This search targets a density of 5.15 g/cm³, within 0.01 g/cm³, for AlGaO3 (R3c). The variable is the biaxial strain in the (0001) plane, and LDA calculations in VASP supply each value. Runs are available at 0, +1.2, +2.4 and +3.6 % and at no other settings.

Starting at +1.2 %, we find 5.32 g/cm³. The current result is too high, and stretching a crystal usually lowers its density. The next run therefore uses +2.4 % and yields 5.23 g/cm³. A straight line through the last two runs reaches the target at about +3.5 %. The nearest available setting is +3.6 %, and it gives 5.15 g/cm³. This meets the target of 5.15 g/cm³ within the tolerance, so no further runs are needed.